The question for Si2GeN4 (Pm) is at which biaxial strain in the (100) plane its volume per atom reaches 11.329 Å³, within 0.010 Å³. We are answering it with PBEsol calculations in GPAW 26.7.0. Runs are only possible at -1, -0.5, 0, +0.5 and +1 %.

First up is the run at 0 %, which gives 11.190 Å³. So far the result is too low. Since stretching a crystal usually gives it more volume, we moved to +1 % next, and that gave 11.323 Å³. That result falls inside the tolerance, which completes the search.